Search over biaxial strain in the (0001) plane for a target strain normal to the plane in GaAlN2 (P3m1)

At which biaxial strain in the (0001) plane does the strain normal to the plane of GaAlN2 (P3m1) come to 1.60 %, within 0.20 %? PET-OMAD-S calculations in UPET 0.3.1 were used to find out. The calculations could be set up at -3, -1.5, +1.5 and +3 % and at no other settings.

The first run, at +3 %, gave −1.57 %.
The last result was too low. The next setting, −1.5 %, was chosen on the side indicated by the fact that a crystal that is stretched in a plane usually gets thinner across it. It gave 0.79 %.
By linear estimate from the two latest runs, the target lay near −3.0 %. The next run used −3 % and gave 1.61 %.
That value lay within the tolerance, and the search was closed.